To find a crystal among 12 crystals that contain cadmium whose minimum direct gap equals 2.434 eV within 0.060 eV, we calculated the minimum direct gap candidate by candidate using HSE06@PBE in GPAW. All calculations were performed on structures that had previously been relaxed with r2SCAN.

As a guide to the search, the table below lists the mean atomic mass of each candidate, which is already known.

```
candidate            mean atomic mass (u)
Mg2Zn3CdO6 (Cm)                      37.8
MgCdTe2 (P3m1)                       98.0
Zn4Cd2Te3S3 (Cm)                     80.4
K4CdP2 (R-3m)                        47.2
MgZnCd2S4 (P3m1)                     55.3
CdPbS2 (P-4m2)                       95.9
Cd2PI (P3m1)                         95.7
CdZnS2 (P-4m2)                       60.5
Cd4SiSnO8 (F-43m)                    51.7
MgZnCd3Te4Se (C222)                 101.6
CdSnO3 (R-3)                         55.8
CdHg5Te6 (P1)                       156.7
```

Earlier results for crystals that contain cadmium show that those with a higher mean atomic mass mostly have a smaller minimum direct gap, and this trend guided the choice among the candidates. The initial calculation, for Mg2Zn3CdO6, gives 2.803 eV. The value exceeds the target, and we therefore selected CdSnO3, whose mean atomic mass of 55.8 u is higher. Its calculation gives 2.763 eV. As the value lies above the target, the search continued with Zn4Cd2Te3S3, which has a higher mean atomic mass of 80.4 u and gives 1.297 eV. Going by a linear estimate through the last two results, the target lies at a mean atomic mass near 61.3 u. Among the remaining crystals, CdZnS2 is closest with 60.5 u, and it gives 2.423 eV. This candidate is accordingly the crystal in question, which brought the search to an end.